### The share of Al replaced by Sc required for a chosen formation energy in Al3GaO6 (R3)

We wish to determine the share of Al replaced by Sc for which Al3GaO6 (R3) has a formation energy of -2.820 eV/atom, allowing a tolerance of 0.020 eV/atom. Each trial is a calculation with PBEsol, carried out in Quantum ESPRESSO. Calculations are available only at the following settings: 0, 33.3, 66.7 and 100 %.

The first run, at 66.7 %, gives -3.039 eV/atom. Because the value is too low and its dependence on the setting is not yet known, a second run follows at 100 %. It gives -3.180 eV/atom. Drawing a straight line through the two most recent points, we expect the target at roughly 15 %. The closest setting we can use is 0 %. It gives -2.807 eV/atom. This lies within the tolerance of the target, and the search ends here after three runs.